The aim is to find the share of In replaced by Al at which the lattice parameter a of ScIn3O6 (R3) reaches 5.13 Å, within 0.03 Å, using PBEsol calculations in SIESTA. For now, the runs are limited to the settings 0, 33.3, 66.7 and 100 %.

The search begins at 0 %, which gives 5.50 Å. Starting from an end setting gave a result that is too high. The search therefore proceeds in the one direction left open, to 33.3 %, where the result is 5.32 Å. The linear estimate through the last two points is about 68 %. At 66.7 %, the nearest setting available, the result is 5.13 Å. Being within the tolerance, this result concludes the search.